# Adjusting the share of Sn replaced by Pb to obtain the required effective electron mass in Sn3O4 (P2_1/c)

The aim is to find the share of Sn replaced by Pb at which the effective electron mass of Sn3O4 (P2_1/c) reaches 0.5 mₑ, to within 0.1 mₑ. This is answered with r2SCAN+rVV10 calculations in VASP 6.6.1. Only the settings 0, 66.7, 83.3 and 100 % are available for these runs.

The search begins at 83.3 %, where the value is 0.9 mₑ. The value is too high. With only one point there is no indication of direction, so a second run follows at 66.7 %, giving 0.8 mₑ. Fitting a straight line to the last two results puts the target at roughly 17 %. The closest setting that can be used is 0 %, and it gives 0.5 mₑ. The target is reached to within tolerance, and the search ends.

The runs described above are listed in the table below in the order in which they were carried out.

| share replaced (%) | electron mass (mₑ) |
|---|---|
| 83.3 | 0.9 |
| 66.7 | 0.8 |
| 0 | 0.5 |